We searched 16 crystals of space group Cm for one with a Young's modulus of 265.1 GPa (within 6.0 GPa). Candidates were calculated one after another with PET-OMAD-S in UPET.

The volume per atom of each candidate was already known from earlier calculations and is listed below.

| candidate | volume per atom (Å³) |
|---|---|
| Si5SnC2 | 16.156 |
| Ga2In2SbAs3 | 26.764 |
| AlGa7As6P2 | 22.061 |
| Cd4Se3S | 27.270 |
| Al7As3P4 | 21.449 |
| Ba3Pd6Sb2AsP3 | 21.788 |
| B6Sb5As | 17.059 |
| Y2GaN3 | 14.989 |
| YSc3GaN5 | 11.518 |
| Al4Ga4P7N | 18.955 |
| Si3GeSn3 | 25.978 |
| Mg4Te3Se | 31.385 |
| Si5Ge3Sn4 | 27.366 |
| YGa4InN6 | 12.984 |
| Al2GaPN2 | 13.379 |
| Ca2Mg3CdSb4 | 27.672 |

Earlier results for crystals of space group Cm showed that those with a larger volume per atom mostly have a lower Young's modulus. This guided the choice of candidates.

1. The search began with AlGa7As6P2. Its Young's modulus was 96.2 GPa.
2. Since the result was too low, we chose YGa4InN6, with a smaller volume per atom (12.984 Å³). Its result was 166.7 GPa.
3. The result fell short of the target, so we went to YSc3GaN5, whose volume per atom of 11.518 Å³ is smaller. It gave 261.2 GPa.

So this was the crystal in question, found after three runs.